# Screening films that contain boron for a target ionisation energy

Target: an ionisation energy of 4.83 eV, within 0.05 eV. Candidates: 11 films that contain boron. Method: LDA in VASP, one candidate at a time. Earlier calculations give the mean nearest-neighbour distance of every candidate. The values are listed below.

| candidate | crystal structure | film | mean nearest-neighbour distance (Å) |
|---|---|---|---|
| InBP2(11-20) | R3m | 7.2 Å | 2.0694 |
| B3PN2(100) | Imm2 | 5.5 Å | 1.5575 |
| B2PN(11-20) | R3m | 8.6 Å | 1.6217 |
| Al3BAs4(11-20) | R3m | 5.8 Å | 2.2509 |
| BN(11-20) | wurtzite | 5.1 Å | 1.4536 |
| B3SbAs2(100) | Imm2 | 3.5 Å | 1.9992 |
| GaBP2(11-20) | R3m | 7.0 Å | 2.0200 |
| BP(110) | zinc blende | 6.4 Å | 1.8972 |
| GaB2AsN2(010) | Cm | 7.5 Å | 1.6679 |
| Ga3B2N5(110) | – | 8 Å, B at the surface | 1.6993 |
| B3SbAsP(11-20) | P3m1 | 3.4 Å | 1.9438 |

Among films that contain boron, a larger mean nearest-neighbour distance mostly goes with a lower ionisation energy. Earlier results show this, and the search uses it.

Candidate 1 is GaB2AsN2(010), with a result of 5.33 eV. The result is above the target. Next is BP(110), whose mean nearest-neighbour distance is larger, at 1.8972 Å. It gives 5.90 eV. The result for BP(110) moved away from the target, against the rule of thumb. So mean nearest-neighbour distance is not all that counts. The search goes on. A value above the target calls for a larger mean nearest-neighbour distance. The choice is Al3BAs4(11-20), whose mean nearest-neighbour distance is 2.2509 Å, and its result is 4.86 eV. This is the crystal the search looked for.